Choosing the strain along [0001] under uniaxial stress that gives Mg2ZnO3 (P-3m1) a target density

Suppose we need Mg2ZnO3 (P-3m1) with a density of 4.844 g/cm³, within 0.004 g/cm³. Which strain along [0001] under uniaxial stress achieves this? Calculations with rigid-ion Morse in LAMMPS 22 Jul 2025 will tell. Calculations are available only at the following settings: -3.6, -2.4, -1.2 and 0 %.

At 0 %, the first result is 4.787 g/cm³. Physics tells us that stretching a crystal usually lowers its density. With the current value too low, the search moves to -1.2 %, which gives 4.816 g/cm³. Next, a straight line through the two latest points suggests about -2.4 %. The nearest available choice, -2.4 %, yields 4.844 g/cm³. We have reached the target of 4.844 g/cm³ within the tolerance, so we stop.